## A screen of crystals of three elements by minimum optical phonon frequency

The aim is to find, among 8 crystals of three elements, a crystal with a minimum optical phonon frequency of 137.02 cm⁻¹ within 4.00 cm⁻¹. Candidates are calculated one after another with PET-OMat-S in UPET.

The table lists the bulk modulus of each candidate, taken from earlier calculations.

```
candidate          bulk modulus (GPa)
Na3I2Br (P-6m2)                 16.03
CaZrCo10 (P6/mmm)              136.57
V2SiGe (Pmc2_1)                158.33
Pd5RuGe3 (Amm2)                155.31
RuMo3Si8 (Cmmm)                165.61
NbCo6W (P4/mmm)                223.71
WMoSi4 (Cmme)                  208.73
Al4SbAs3 (P3m1)                 59.92
```

Among crystals of three elements, a higher bulk modulus mostly goes with a higher minimum optical phonon frequency, according to earlier results. The search uses this to choose the next candidate.

1. First in line is CaZrCo10, with a calculated value of 21.13 cm⁻¹.
2. This is too low, so a crystal with a higher bulk modulus is tried next: NbCo6W, whose bulk modulus is 223.71 GPa. It gives 135.36 cm⁻¹.

The result is close enough to 137.02 cm⁻¹, so this crystal is the one the search was looking for.